# Searching films that contain aluminium for a target band gap

We calculate the band gap of 13 films that contain aluminium one by one with PBEsol in GPAW until one reaches 2.365 eV within 0.100 eV.

The following table shows the mean nearest-neighbour distance of each candidate, taken from earlier calculations.

| candidate | crystal structure | film | mean nearest-neighbour distance (Å) |
|---|---|---|---|
| AlAgSeS(010) | Cc | 4.1 Å | 2.3411 |
| Al2SiO5(001) | Cmcm | 9.1 Å | 1.7351 |
| AlCuAg(100) | I4mm | 4.7 Å | 2.5606 |
| ZnAl2Ga2Pt(010) | R3m | 4.2 Å | 2.5071 |
| Al3InCu2(110) | Fmm2 | 4.3 Å | 2.5134 |
| Al4GaAs5(100) | I-4 | 9.0 Å | 2.4909 |
| Hf2Al3(100) | Fdd2 | 9.5 Å | 2.7168 |
| AlCu(11-20) | – | 8 Å, Al at the surface | 2.4788 |
| Al2SbP(11-20) | P3m1 | 4.1 Å | 2.3854 |
| AlGaInAs3(010) | Cm | 4.1 Å | 2.4428 |
| AlP(110) | – | 10 Å, P at the surface | 2.3447 |
| Li9Al4(001) | P-1 | 15.4 Å | 2.6935 |
| Al2SbAs(11-20) | P3m1 | 12.5 Å | 2.4986 |

Among films that contain aluminium, a larger mean nearest-neighbour distance mostly goes with a smaller band gap, according to earlier results. The search uses this to pick the next candidate.

Our first calculation, for Li9Al4(001), gives a band gap of 0.000 eV. We continue with AlP(110), whose mean nearest-neighbour distance is smaller at 2.3447 Å, because the last result is too low. This yields 0.899 eV. A linear estimate from the last two results places the target near a mean nearest-neighbour distance of 1.7759 Å. The nearest remaining candidate is Al2SiO5(001) (1.7351 Å), which yields 5.071 eV. We continue with AlAgSeS(010), whose mean nearest-neighbour distance is larger at 2.3411 Å, because the last result is too high. This yields 2.529 eV. After four runs, the search ends without a match. The results so far and the rule that guides the search place the wanted crystal at a mean nearest-neighbour distance between 2.3411 Å and 2.3447 Å, yet none of the untried candidates falls in this range. The closest result is that of AlAgSeS(010), at 2.529 eV.